To settle which pressure yields a volume per atom of 21.896 Å³ for Al3Ga5As8 (Cm), within 0.100 Å³, a series of r2SCAN calculations was run in GPAW. Because runs can only be performed at 0, 2, 4 and 8 GPa, the question comes down to choosing among these settings.

At 0 GPa, the opening run comes out at 22.920 Å³. So far the result is too high. Physics offers a guide here: pressure lowers the volume per atom. Following that hint, the next run uses 4 GPa and yields 21.847 Å³. That is within the tolerance, so the search ends there, after two runs. An interpolation between the runs puts the point of exactly 21.896 Å³ at roughly 3.82 GPa.